HfO2 (P2_1/c): matching a target lattice parameter a by varying the share of Hf replaced by Zr

We searched for the share of Hf replaced by Zr that gave HfO2 (P2_1/c) a lattice parameter a of 5.103 Å, within 0.001 Å. The calculations used PBEsol in the unnamed plane-wave code. Runs were possible only at 0, 25, 50 and 75 %.

A first run at 75 % came out at 5.119 Å.

The first run had used the setting at one end of the range. Its result was too high. Only settings on one side were left. The next was 25 %. It gave 5.103 Å. The result was close enough to the target of 5.103 Å. The search ended after two runs.